For MoS2 (single layer), at which biaxial strain in its plane does the maximum zone-centre phonon frequency without LO shift come to 491 cm⁻¹ within 1 cm⁻¹? This is settled by REBO calculations in LAMMPS 22 Jul 2025. We can run at 0, +1.2, +2.4 and +3.6 % and at no other settings.

Starting at +2.4 %, the result is 495 cm⁻¹.

The value is above the target. With only one point the direction is unknown, so we try +3.6 %, which gives 491 cm⁻¹. That is near enough to 491 cm⁻¹. Search finished after two runs.